Using Quantum ESPRESSO 7.5 with PBEsol, we search for the biaxial strain in the (0001) plane at which the volume per atom of SiC (P6_3mc) comes to 9.970 Å³ within 0.030 Å³. Runs can be carried out at -2.4, -1.6, -0.8 and 0 % but not in between or beyond these settings.

The first run, at -2.4 %, gives 9.892 Å³.

It is well established that stretching a crystal usually gives it more volume. With the current value too low, the sensible next choice is -0.8 %, and it yields 10.182 Å³.

A straight line through the last two runs reaches the target at about -1.97 %. The nearest available setting is -1.6 %, which gives 10.037 Å³.

The search ends without a setting that meets the tolerance. The target of 9.970 Å³ lies between the results for -2.4 % and -1.6 %, two neighbouring settings, but neither is close enough. The nearer of the two is -1.6 %, with 10.037 Å³, and a straight line between the two results reaches the target at about -1.97 %.

The runs discussed so far are gathered below, listed in the sequence in which they were done.

```
strain (%)  volume per atom (Å³)
-2.4                       9.892
-0.8                      10.182
-1.6                      10.037
```